Searching crystals that contain nickel for a target longitudinal speed of sound

Among 10 crystals that contain nickel, the aim is to find a crystal with a longitudinal speed of sound of 4.29 km/s, within 0.06 km/s. The calculations use PET-OMat-S in UPET and treat one candidate at a time.

The mean atomic mass of each candidate is already known and is listed below.

| candidate | structure | mean atomic mass (u) |
|---|---|---|
| TaAlCoNi | P4mm | 81.39 |
| Ni2PdPt | P4mm | 104.72 |
| NiCuRu4 | P-3m1 | 87.75 |
| MgNiF4 | Cmmm | 26.50 |
| Ni2Pd | P-3m1 | 74.60 |
| NiPtMo2 | Pmmm | 111.42 |
| TiNi3 | Cu3Au type | 55.99 |
| Fe2Ni2Ru | I4mm | 66.03 |
| FeNi2Pt3 | P2/m | 126.41 |
| Ni2AsP | P-6m2 | 55.82 |

Since earlier results for crystals that contain nickel show that those with a higher mean atomic mass mostly have a lower longitudinal speed of sound, the mean atomic mass of each candidate offered a guide to where its longitudinal speed of sound would lie. Ni2AsP is calculated first. Its longitudinal speed of sound is 5.58 km/s. The result lies above the target. The next candidate therefore has a higher mean atomic mass: NiPtMo2, at 111.42 u, which gives 5.38 km/s. With the value too high, a candidate with a higher mean atomic mass follows. FeNi2Pt3, whose mean atomic mass is 126.41 u, gives 4.31 km/s. The crystal therefore meets the condition, and no further candidates need to be checked.